At which pressure does the lattice parameter b of Si2N2O (Cmc2_1) reach 5.35 Å, within 0.01 Å? We answer this with LDA calculations in Quantum ESPRESSO. Calculations are available only at 0, 1.5, 3 and 6 GPa.

At 3 GPa, the result is 5.42 Å.

The result so far is too high. Given that pressure usually shortens the lattice parameters, 6 GPa is run next and yields 5.35 Å. This satisfies the tolerance, and the search is complete after two runs.